Selection of a crystal by effective hole mass from crystals of two elements

Among 12 crystals of two elements, we search for one with an effective hole mass of 0.18 mₑ, within 0.02 mₑ. Candidates are calculated one at a time with PBE in Elk. The table lists the minimum direct gap of the candidates, taken from earlier calculations.

```
candidate           minimum direct gap (eV)
MgS (rock salt)                         3.6
CdSe (wurtzite)                         0.5
Li3Sb (Fm-3m)                           2.3
CdTe (wurtzite)                         0.6
GaN (wurtzite)                          1.7
BeS (zinc blende)                       5.6
MgTe (rock salt)                        2.1
MgO (rock salt)                         4.5
MgSe (P6_3mc)                           2.5
CuBr (zinc blende)                      0.4
BP (wurtzite)                           2.7
CaSe (rock salt)                        3.0
```

Earlier results for crystals of two elements show that those with a larger minimum direct gap mostly have a larger effective hole mass, which guides the choice.

First, CaSe is calculated: 0.40 mₑ. Since the value exceeds the target, CdTe follows, with a smaller minimum direct gap (0.6 eV) and a result of 0.16 mₑ. This crystal satisfies the target within tolerance and is the one sought.